We are looking among 15 crystals of three elements for one with an effective hole mass of 0.195 mₑ, to within 0.010 mₑ. Each candidate is calculated separately with PBEsol+D3(BJ) in GPAW 26.7.0. We did not relax the structures again here. They come from an earlier relaxation with PBE. For each candidate, the minimum direct gap is known from earlier calculations and is given in the following table.

| candidate | structure | minimum direct gap (eV) |
|---|---|---|
| Al3SbAs2 | Cm | 0.6 |
| SrMg2P2 | P-3m1 | 2.1 |
| AlInP2 | P-4m2 | 1.5 |
| Al4B3P7 | Cm | 0.8 |
| SrMg2Bi2 | P-3m1 | 0.4 |
| Ga2AsP | Cm | 0.8 |
| AlGa5N6 | Cm | 2.1 |
| Ag2ICl | R-3m | 0.5 |
| Al2AsP | Cm | 1.6 |
| MgSiAs2 | Pna2_1 | 1.4 |
| Na4BrCl3 | I4/mmm | 4.5 |
| Ga5InP6 | Cm | 1.0 |
| CsRbAu2 | P4/mmm | 1.7 |
| Al2SbAs | R3m | 0.3 |
| GaAl3As4 | Pm | 1.0 |

Earlier results tell us that for crystals of three elements, the effective hole mass is mostly larger when the minimum direct gap is larger. That guides the choice here.

First up is GaAl3As4, with a result of 0.206 mₑ. To bring the value down we choose a smaller minimum direct gap: Al4B3P7 has 0.8 eV and gives 0.348 mₑ. With Al4B3P7 we went further from the target instead of closer. The minimum direct gap clearly does not decide everything, but we continue. To bring the value down we choose a smaller minimum direct gap: SrMg2Bi2 has 0.4 eV and gives 0.086 mₑ. Drawing a straight line through the last two points, we expect the target near a minimum direct gap of 0.6 eV. So we take Al3SbAs2 (0.6 eV) and get 0.199 mₑ. This is within the tolerance, so the search ends with this crystal after four runs.